## The ionisation energy of films that contain nitrogen and the search for a target value

Here, 10 films that contain nitrogen are candidates. One of them should have an ionisation energy of 4.546 eV, within 0.070 eV. The candidates are calculated one by one with PBEsol, using VASP.

The mean nearest-neighbour distance of each candidate is known from earlier calculations. The values are listed below.

| candidate | crystal structure | film | mean nearest-neighbour distance (Å) |
|---|---|---|---|
| AlN(110) | – | 9 Å, Al at the surface | 1.94 |
| Li4PC2N3(110) | Amm2 | 6.0 Å | 1.59 |
| Y2ScAlN4(11-20) | R3m | 6.5 Å | 2.06 |
| YSc2In3N6(100) | C2/m | 7.0 Å | 2.25 |
| Au4IN(100) | I-4m2 | 3.6 Å | 2.11 |
| Si3N4(0001) | P6_3/m | 4.4 Å | 1.67 |
| Sr2CN2Cl2(010) | C2/m | 8.5 Å | 2.07 |
| YWN3(001) | C2/c | 5.8 Å | 1.94 |
| Al2In2AsN3(010) | Cm | 7.0 Å | 1.99 |
| YSc2InN4(100) | I-4m2 | 4.6 Å | 2.17 |

The choice is guided by earlier results for films that contain nitrogen. In these, a larger mean nearest-neighbour distance mostly went with a lower ionisation energy.

For Al2In2AsN3(010), taken first, an ionisation energy of 5.234 eV is found. This is too high. So a crystal with a larger mean nearest-neighbour distance is taken next: YSc2InN4(100), with 2.17 Å. It gives 3.605 eV. The last two results are joined by a straight line. It meets the target near a mean nearest-neighbour distance of 2.07 Å. So Sr2CN2Cl2(010) is taken, at 2.07 Å, and gives 4.900 eV. From a straight line through the last two results, about 2.10 Å is expected for the mean nearest-neighbour distance. Au4IN(100) is nearest among those left, with 2.11 Å. It gives 4.516 eV. The target of 4.546 eV is met by this crystal. The search stops here.